**How the strain along [001] under uniaxial stress can bring ZrHf3O8 (I-42m) to a wanted density**

At which strain along [001] under uniaxial stress does the density of ZrHf3O8 (I-42m) come to 9.53 g/cm³, within 0.01 g/cm³? This question is answered here with PBEsol calculations in VASP. Only the settings -2, -1, 0, +1 and +2 % were available for the runs.

A first run was made at 0 % and gave 9.61 g/cm³. It is known that stretching a crystal usually lowers its density. As the current value was too high, this pointed towards +2 %, and that run returned 9.46 g/cm³. A linear estimate from the last two runs puts the target near +1.1 %, so I chose the nearest available setting, +1 %, where the result is 9.54 g/cm³. This meets the target of 9.53 g/cm³ within the tolerance, which brought the search to an end.